# Finding a crystal with a set maximum zone-centre phonon frequency without LO shift among crystals of space group I4/mcm

Among 8 crystals of space group I4/mcm, one with a maximum zone-centre phonon frequency without LO shift of 433 cm⁻¹ is sought. The tolerance is 20 cm⁻¹. Candidates are calculated one after another with LDA in the unnamed plane-wave code. Each candidate appears below with its known mean atomic mass.

```
candidate  mean atomic mass (u)
AuPb2                     203.8
Ba3GeO5                    62.7
Ba3HfO5                    74.5
Li2Au                      70.3
Ba3TiO5                    60.0
Ba3VO5                     60.3
Cd2Au                     140.6
Ta2Si                     130.0
```

The choice of candidates is guided by earlier results. For crystals of space group I4/mcm, those with a higher mean atomic mass mostly have a lower maximum zone-centre phonon frequency without LO shift. The search starts with Ba3HfO5. The result is 767 cm⁻¹. The value is above the target. The next candidate should have a higher mean atomic mass. Cd2Au has 140.6 u, and it gives 198 cm⁻¹. The straight line through the last two results points to a mean atomic mass of about 113.3 u. The next candidate is Ta2Si, at 130.0 u. Its value is 441 cm⁻¹. The result matches the target of 433 cm⁻¹ within the tolerance. The search ends with this crystal.